### Search among crystals of space group P-62m that contain germanium for a target net spin moment per atom

Calculations with PBEsol in the unnamed code are made for one candidate after another, to find which of 11 crystals of space group P-62m that contain germanium has a net spin moment per atom of 0.892 μB within 0.050 μB.

Values of volume per atom from prior calculations are available for all candidates:

| candidate | volume per atom (Å³) |
|---|---|
| FeMoGe | 13.33 |
| CrFeGe | 12.34 |
| VFeGe | 12.59 |
| AlFe6Ge2 | 11.81 |
| TaFeGe | 13.71 |
| HfMnGe | 15.49 |
| Fe6Ge2C | 10.73 |
| GaFe6Ge2 | 11.86 |
| TiCoGe | 13.26 |
| Fe6Ge2B | 10.98 |
| MnPdGe | 14.22 |

Within crystals of space group P-62m that contain germanium, earlier data show that crystals with a larger volume per atom mostly have a smaller net spin moment per atom. This is used to direct the search.

First, Fe6Ge2C is calculated, giving 1.306 μB. The result exceeds the target, so the search turns to a larger volume per atom. With AlFe6Ge2, whose volume per atom is 11.81 Å³, the value is 1.321 μB. The result for AlFe6Ge2 does not follow the rule of thumb and lies further from the target. Factors other than the volume per atom must matter, so the search is continued. Since the result is too high, TiCoGe is chosen next for its larger volume per atom of 13.26 Å³. The result is 0.049 μB. By a linear estimate from the last two results, the target corresponds to a volume per atom of about 12.30 Å³. The nearest remaining candidate is CrFeGe, at 12.34 Å³. It gives 0.918 μB. This crystal is the one sought, and the search ends here.